At which share of Li replaced by Na does the lattice parameter c of LiNbO3 (C2/c) reach 11.077 Å, within 0.060 Å? Calculations with r2SCAN in the unnamed code answer this. The available settings are limited to 0, 50, 75 and 100 %.

Starting at 50 % gives a value of 10.561 Å. The first value falls short of the target. A run at 75 % is needed to show the direction and yields 10.767 Å. Continuing in the same direction, the next run at 100 % gives 11.061 Å. This lies within the tolerance of the target, so the search ends.